So here's the problem: for TiTaCN (R3m), what pressure gives a lattice parameter c of 15.126 Å, to within 0.007 Å? We'll work it out with r2SCAN calculations in VASP. The set of possible runs is limited to 0, 2, 4 and 6 GPa.

The first run, at 0 GPa, gives 15.207 Å. The value so far is too high. We know that pressure usually shortens the lattice parameters, so the next setting should lie on the side that corrects this. That points to 2 GPa, which gives 15.172 Å. A straight line through the last two results hits the target at roughly 4.6 GPa. The nearest setting to that is 4 GPa, which gives 15.138 Å. The last step helped but didn't get us there, so we push on to 6 GPa, which gives 15.105 Å. The search stops with no setting found. The two neighbours 4 GPa and 6 GPa bracket the target, 15.126 Å, but both results are outside the tolerance. We report 4 GPa as the closest, at 15.138 Å, and note that a straight line between the two results reaches the target at about 4.7 GPa.

Here are all the runs described above, in the order they were made.

| pressure (GPa) | c (Å) |
|---|---|
| 0 | 15.207 |
| 2 | 15.172 |
| 4 | 15.138 |
| 6 | 15.105 |